### Crystals of space group I-4m2 that contain nitrogen: a search by volume per atom

Which of 10 crystals of space group I-4m2 that contain nitrogen has a volume per atom of 13.6 Å³, within 0.3 Å³? I calculate the volume per atom with PET-MAD-S 1.6 in UPET, one candidate at a time.

The following table gives the known mean atomic mass of every candidate.

```
candidate  mean atomic mass (u)
LiTa2BiN4                  79.2
AlGa2As2N                  55.0
HfBN2Cl                    50.6
Y2ScInN4                   49.2
Al2InN3                    35.1
GaIn2As2N                  77.2
Au4BrN                    147.0
AlIn2SbN2                  67.7
Au4NF                     136.8
Au4NCl                    139.6
```

In earlier results for crystals of space group I-4m2 that contain nitrogen, the mean atomic mass and the volume per atom mostly rise together: a higher mean atomic mass usually means a larger volume per atom. I let this guide the search.

For AlIn2SbN2, the first candidate, I get a volume per atom of 18.3 Å³.

The result is above the target. I therefore choose Al2InN3, with a lower mean atomic mass of 35.1 u, and get 12.0 Å³.

I draw a straight line through the last two points and read off a mean atomic mass of about 43.4 u. Among those left, Y2ScInN4 (49.2 u) is nearest, and I get 13.4 Å³.

It matches the target of 13.6 Å³ within the tolerance, so this is the crystal I was looking for.